The task is to find which of 16 crystals of three elements has a transverse speed of sound of 2.35 km/s, within 0.10 km/s. For this, the transverse speed of sound of one candidate after another is calculated with PET-OMat-S, using UPET.

The table below gives the mean nearest-neighbour distance for each candidate, as obtained in earlier calculations.

```
candidate     structure  mean nearest-neighbour distance (Å)
TaNi6Si4          P-6m2                                2.304
NaMgSb           P4/nmm                                3.008
Ca2AuGe            Amm2                                3.007
Li2VO3               Cc                                1.938
ScTiB4             Immm                                2.001
CdCuS2              R3m                                2.357
ScPtSb     half-Heusler                                2.767
SiGe2Sn           P-4m2                                2.515
MgZn3Se4          P-4m2                                2.503
Na2BrCl          P4/mmm                                2.936
NbCoSi2            Pmmm                                2.579
Li8Te3S           Pm-3m                                2.642
AlGaRu2         Heusler                                2.612
MgSiP2            I-42d                                2.337
TaMoN2            P-6m2                                2.196
B2SbAs            P-4m2                                2.162
```

Among crystals of three elements, a larger mean nearest-neighbour distance has mostly been found together with a lower transverse speed of sound in earlier results. The search is guided by this rule.

1. A value of 4.07 km/s is obtained for B2SbAs, the first candidate.
2. The value is too high. The next candidate is therefore NbCoSi2, whose mean nearest-neighbour distance of 2.579 Å is larger, and 2.77 km/s is found for it.
3. By a linear estimate through the last two points, a mean nearest-neighbour distance of about 2.714 Å would be needed. Of the candidates not yet calculated, ScPtSb comes nearest, at 2.767 Å, and its result is 2.37 km/s.

The crystal that was sought has thus been found.